Goal: among 9 crystals of space group P-3m1, one with a minimum optical phonon frequency of 139.10 cm⁻¹, within 5.00 cm⁻¹. Candidates run one by one with PBEsol in VASP 6.6.1.

From earlier calculations, the candidates have the following volumes per atom.

```
candidate,volume per atom (Å³)
Ti2CN4,10.3
Pb3Te2Se,31.7
K2GeF6,14.2
CsAu3O2,25.4
Ca2HN,15.8
MgCd2O3,11.8
Ti3C2N,9.7
Ca2CdO3,13.4
BaZn2P2,21.4
```

For crystals of space group P-3m1, earlier results link a larger volume per atom mostly to a lower minimum optical phonon frequency, which guides the next choice. Ti3C2N first: 192.86 cm⁻¹. This is too high, so a crystal with a larger volume per atom is taken next: Ca2HN, whose volume per atom is 15.8 Å³. It gives 182.01 cm⁻¹. To bring the result down, BaZn2P2 was tried, having a larger volume per atom of 21.4 Å³. It gives 72.48 cm⁻¹. The search ended without a match after three runs. From the results so far and the search rule, the wanted crystal should have a volume per atom between 15.8 Å³ and 21.4 Å³, but no untried candidate falls in that range. The closest result was that of Ca2HN, at 182.01 cm⁻¹.